## Which of the crystals that contain nickel has the wanted mean nearest-neighbour distance

Using VASP with r2SCAN, the mean nearest-neighbour distance is calculated for one of 11 crystals that contain nickel after another, until one comes within 0.0200 Å of 2.5299 Å. The table below gives the known mean atomic mass for each candidate.

```
candidate    structure  mean atomic mass (u)
VNiO3             Cmcm                 31.53
NiPtW2            Pmm2                155.36
Ti4Ni4Si3Ge         Pm                 48.59
CoNi3Si2Ge2         Pm                 54.56
Ni3Sn2Sb2         C2/m                 93.86
ZnNiS4          P2_1/c                 42.05
Al2NiCu           P4mm                 44.05
NiRu5Si3Ge3       Imm2                 72.18
Rb4Ni3Pd3S8         C2                 60.76
Y2NiIr         Heusler                107.18
Al7NiPt2Ru4       P4mm                 74.43
```

As a guide, earlier results show that crystals that contain nickel with a higher mean atomic mass mostly have a larger mean nearest-neighbour distance.

First up is VNiO3, with a result of 1.8216 Å. That is too low, so the next candidate has a higher mean atomic mass: Ni3Sn2Sb2, with 93.86 u. It gives 2.5674 Å. That is above the target. Next comes Al7NiPt2Ru4, with a lower mean atomic mass of 74.43 u, and it gives 2.5523 Å. A linear estimate based on the last two results gives a mean atomic mass of about 45.61 u. Since Al2NiCu is nearest among those left, at 44.05 u, it is calculated next and gives 2.4550 Å. The last two results, joined by a straight line, suggest a mean atomic mass of about 67.44 u. Next is therefore NiRu5Si3Ge3, at 72.18 u, the nearest remaining candidate, giving 2.5344 Å. The result falls within the tolerance, so this crystal is the answer and no more candidates need checking.